A search over the pressure for a wanted density of ScGa3N4 (P-6m2)

We look for the pressure that brings the density of ScGa3N4 (P-6m2) to 5.543 g/cm³ within 0.009 g/cm³, calculating with PET-OMat-S in UPET 0.3.1. We can perform runs at 0, 1.5, 3, 4.5 and 6 GPa, but at no other settings.

A first calculation at 0 GPa returns 5.367 g/cm³.

So far the result is too low. It is known that pressure raises the density. The search therefore continues with 3 GPa, and the calculation returns 5.470 g/cm³.

From the last two results a linear estimate of 5.1 GPa follows. The nearest available setting to this is 4.5 GPa, which gives 5.518 g/cm³.

Since the last step fell short, the search continues in the same direction to 6 GPa, which gives 5.564 g/cm³.

The target of 5.543 g/cm³ is bracketed by the neighbouring settings 4.5 GPa and 6 GPa, but it is reached by neither of them within the tolerance. The smaller deviation belongs to 6 GPa, with 5.564 g/cm³. Drawing a straight line between the two results, the target would lie at about 5.3 GPa.